Among 11 crystals of four elements, which one comes to a Fermi velocity of 1.881 ×10⁵ m/s, within 0.300 ×10⁵ m/s? To find out, optB86b-vdW calculations are run in VASP, one crystal at a time.

From previous calculations, the volumes per atom of the candidates are:

```
candidate  structure  volume per atom (Å³)
CrFeNiCu        P4mm                11.141
CuPtSeO          R3m                14.417
ZnPtSeO          R3m                15.299
TaAlCoCu        Pmm2                13.649
InNiAgPd        P3m1                16.156
ZnCrFeNi        P4mm                12.395
LiZnAuSn       F-43m                17.723
MnNiPdPt        Pmmm                13.549
InAgAuPd        P3m1                17.974
NiCuPdSn        Pmmm                14.318
CuAgIrRu        P3m1                14.305
```

To choose among the candidates, we use what earlier results show for crystals of four elements: a larger volume per atom mostly comes with a higher Fermi velocity.

The first candidate is CuAgIrRu, with a Fermi velocity of 4.627 ×10⁵ m/s.

Too high, so a smaller volume per atom is wanted next. ZnCrFeNi, with 12.395 Å³, gives 1.686 ×10⁵ m/s.

This crystal is the one that was looked for, so the search stops here.